Here we search 10 crystals of three elements for one with a maximum zone-centre phonon frequency without LO shift of 306.9 cm⁻¹, with a tolerance of 30.0 cm⁻¹. Each step is a PET-OMat-S+D3(BJ) calculation in UPET 0.3.1 for a single candidate.

The table below lists the mean nearest-neighbour distance of each candidate, taken from earlier calculations.

| candidate | mean nearest-neighbour distance (Å) |
|---|---|
| B2PN (C2/m) | 1.56 |
| Mo2TeS3 (Cm) | 2.45 |
| CaCdI4 (C2/m) | 3.04 |
| ZrPtS4 (P3m1) | 2.47 |
| Ga2SeS (P-6m2) | 2.41 |
| HfSeS (P-3m1) | 2.60 |
| Zn5Te3Se2 (I-4m2) | 2.54 |
| V3In3N8 (P-6) | 1.86 |
| CdPbI4 (P3m1) | 3.12 |
| In5Sb2As3 (C2) | 2.69 |

Earlier results tell us something helpful about crystals of three elements: those with a larger mean nearest-neighbour distance mostly have a lower maximum zone-centre phonon frequency without LO shift. We let this guide the search.

First up is B2PN, for which we obtain 1214.9 cm⁻¹.

To bring the value down toward the target, we try In5Sb2As3, with a larger mean nearest-neighbour distance of 2.69 Å. The result is 213.6 cm⁻¹.

A linear estimate from the last two results suggests a mean nearest-neighbour distance of about 2.58 Å. Among the crystals still left, HfSeS is nearest, at 2.60 Å. Its result is 320.7 cm⁻¹.

This is within the tolerance of the target, so this crystal is the one we were looking for.